## Searching among crystals of four elements for a given minimum direct gap

Among 15 crystals of four elements, which reaches a minimum direct gap of 6.771 eV to within 0.200 eV? Unnamed-code calculations with HSE06, one candidate at a time, will tell. Structures were relaxed beforehand with PBEsol. The mean atomic mass of each candidate, known beforehand, is listed below.

| candidate | structure | mean atomic mass (u) |
|---|---|---|
| KLaTi2O6 | I-42m | 37.0 |
| ZnCd3HgS5 | Cm | 76.3 |
| KLaZrO4 | P4/nmm | 47.6 |
| Sc4GaInN6 | Pm | 37.4 |
| Cs2GePbI6 | Fm-3m | 130.7 |
| BaSn2PbO6 | P4/mmm | 67.8 |
| Sr2ZrTiO6 | P4/mmm | 41.0 |
| LaAgSO | P3m1 | 73.7 |
| Ba2ZrPbO6 | P4/mmm | 66.9 |
| Li2GaInO4 | C2/m | 32.8 |
| Tl2HgSiTe4 | I-42m | 143.5 |
| Sc2SiGeO7 | Cm | 27.5 |
| PdPt3TeSe3 | Pm | 132.0 |
| Sr2HfPbO6 | Fm-3m | 65.7 |
| ZrTi2Pb3O9 | Pm | 63.5 |

The mean atomic mass serves as a guide here, since earlier results for crystals of four elements show that a higher mean atomic mass mostly comes with a smaller minimum direct gap. The first candidate is Sr2ZrTiO6, with a minimum direct gap of 3.715 eV. The value falls short of the target, so the next candidate has a lower mean atomic mass. Sc2SiGeO7, at 27.5 u, gives 6.690 eV. This crystal is the one sought, and the search ends here.